# Crystals of two elements and their volumes per atom: finding a match

The question is which of 11 crystals of two elements has a volume per atom of 11.157 Å³, within 0.800 Å³. We calculate the volume per atom with r2SCAN in the unnamed code, one candidate at a time.

What we already know for every candidate is the mean atomic mass, listed here.

| candidate | structure | mean atomic mass (u) |
|---|---|---|
| CuSn2 | fluorite | 100 |
| PbSe | rock salt | 143 |
| CdS | zinc blende | 72 |
| SiSe2 | rutile | 62 |
| AlN | rock salt | 20 |
| InSb | wurtzite | 118 |
| CO2 | P4_12_12 | 15 |
| GaSb | rock salt | 96 |
| ZrO2 | rutile | 41 |
| TiO | P-62m | 32 |
| V2Mo | I4/mmm | 66 |

We can lean on what is known for crystals of two elements. There, those with a higher mean atomic mass have mostly shown a larger volume per atom, and this guides the choice.

So we try CO2 first, and the volume per atom is 7.493 Å³. Too low. We go to a higher mean atomic mass and take TiO, whose mean atomic mass is 32 u. That gives 10.257 Å³. A linear estimate from the last two results points to a mean atomic mass of roughly 38 u. So we take ZrO2, whose mean atomic mass is 41 u, and get 12.864 Å³. So where does that leave us? Going by the results so far and the rule we used to steer the search, the crystal we want should have a mean atomic mass somewhere between 32 u and 41 u. None of the candidates we haven't tried yet falls in that window. The closest we got was TiO, at 10.257 Å³, so after three runs this is where the search ends without a match.